## Screening crystals that contain silicon for a target longitudinal speed of sound

The question here is which of 13 crystals that contain silicon has a longitudinal speed of sound of 7.85 km/s, to within 0.20 km/s. I calculated the longitudinal speed of sound of the candidates one after another with PET-MAD-S 1.6, using UPET. Table 1 lists the mean nearest-neighbour distance of each candidate, taken from earlier calculations.

| candidate | structure | mean nearest-neighbour distance (Å) |
|---|---|---|
| W2Si3Ge | P4mm | 2.597 |
| Si3Ge | C2/m | 2.368 |
| NbMoSi3C5 | Cm | 1.925 |
| PdPtSiGe | Pmc2_1 | 2.466 |
| Si6SnC7 | R3m | 1.897 |
| Hf6AlSiC4 | P-6m2 | 2.364 |
| NbWSiC | P3m1 | 2.308 |
| Na2CdSi | F-43m | 2.983 |
| Si4SnC5 | I-4 | 1.918 |
| Hf3Rh3Si2Ge | P-6 | 2.566 |
| ZnSiBi2 | R3m | 2.687 |
| WSiAs | P4/nmm | 2.565 |
| SiGePb2O8 | C2/m | 1.877 |

Earlier results for crystals that contain silicon show that those with a larger mean nearest-neighbour distance mostly have a lower longitudinal speed of sound. I used this trend to guide the choice of candidates. I started the search with Si6SnC7, whose longitudinal speed of sound came out as 10.09 km/s. That is too high. Moving to a larger mean nearest-neighbour distance, I calculated NbWSiC, whose mean nearest-neighbour distance is 2.308 Å, and found 6.54 km/s. The value falls short of the target. I therefore chose a candidate with a smaller mean nearest-neighbour distance, namely NbMoSi3C5 (1.925 Å), and obtained 7.93 km/s. This crystal is therefore the one I was looking for.